**A target band gap sought within crystals that contain aluminium**

This entry records the search for a crystal, among 8 crystals that contain aluminium, with a band gap of 0.76 eV, within 0.07 eV. The band gap is calculated with r2SCAN in VASP, one candidate at a time. The mean nearest-neighbour distance of each candidate is known from earlier calculations and is listed below.

| candidate | mean nearest-neighbour distance (Å) |
|---|---|
| Sc2Al3InN6 (Cm) | 2.072 |
| Al3Ga3AsP5 (P3m1) | 2.375 |
| AlGaInAs3 (Cm) | 2.481 |
| TiAlPt2 (P4/mmm) | 2.664 |
| Al2In2Sb3N (R3m) | 2.464 |
| Sc5Al3N8 (R-3m) | 2.153 |
| AlBP2 (Pmn2_1) | 2.075 |
| AlAs (zinc blende) | 2.458 |

The search is guided by earlier results for crystals that contain aluminium: in these, a larger mean nearest-neighbour distance is mostly accompanied by a smaller band gap.

The search begins with Al2In2Sb3N, for which the calculated band gap is 0.00 eV.

This lies below the target. With its smaller mean nearest-neighbour distance of 2.153 Å, Sc5Al3N8 is calculated next and gives 0.81 eV.

The deviation from the target is within the tolerance, which identifies this crystal as the one sought.